The transverse speed of sound of crystals that contain copper: a screening for a specified value

Calculations with EAM in LAMMPS are used to find which of 9 crystals that contain copper has a transverse speed of sound of 2.837 km/s to within 0.040 km/s, treating one candidate at a time. The mean atomic mass is already known for each candidate and is listed in the following table.

| candidate | structure | mean atomic mass (u) |
|---|---|---|
| Co3Ni3Cu2 | Pmm2 | 60.0 |
| Cu2AgAu | P4/mmm | 108.0 |
| NiCu3Pt2 | Cm | 106.6 |
| Cu2Ag3 | P4/nmm | 90.1 |
| Co2NiCu3 | P-3m1 | 61.2 |
| CoNiCu | Imm2 | 60.4 |
| CoNi2Cu | P3m1 | 60.0 |
| Cu2AgPt | R3m | 107.5 |
| TiCu4Pt | F-43m | 82.9 |

Among crystals that contain copper, earlier results indicate that a higher mean atomic mass mostly goes with a lower transverse speed of sound. The search uses this as a guide.

Beginning with NiCu3Pt2, the calculation yields a transverse speed of sound of 1.853 km/s.

To bring the result up, a candidate with a lower mean atomic mass is needed. The next calculation is for Co2NiCu3, with a mean atomic mass of 61.2 u, and gives 2.619 km/s.

The result lies below the target. Moving to a lower mean atomic mass, the next candidate is Co3Ni3Cu2 (60.0 u), which gives 2.841 km/s.

This lies within the tolerance, and the crystal is accordingly the one being looked for.